### Target elastic constant C11: a search through crystals with the half-Heusler structure that contain germanium

Among 8 crystals with the half-Heusler structure that contain germanium, one with an elastic constant C11 of 280 GPa is sought. The tolerance is 6 GPa. Calculations use LDA in VASP and cover one candidate per run. Earlier calculations give the mean nearest-neighbour distance for every candidate. The table lists them.

| candidate | mean nearest-neighbour distance (Å) |
|---|---|
| NaAlGe | 2.705 |
| MgCdGe | 2.734 |
| TiPtGe | 2.547 |
| ZrPtGe | 2.642 |
| TiNiGe | 2.404 |
| MgInGe | 2.828 |
| AlAgGe | 2.629 |
| HfPtGe | 2.626 |

Guide for the search: earlier results for crystals with the half-Heusler structure that contain germanium. In these, the elastic constant C11 is mostly lower where the mean nearest-neighbour distance is larger. First, ZrPtGe is tried. Its elastic constant C11 is 233 GPa. The result falls short. The search moves to a smaller mean nearest-neighbour distance. The candidate is TiPtGe, at 2.547 Å. The result is 235 GPa. Since the value is too low, TiNiGe follows. Its mean nearest-neighbour distance of 2.404 Å is smaller. The calculation gives 282 GPa. Its value meets the target of 280 GPa within the tolerance. The search stops with this crystal.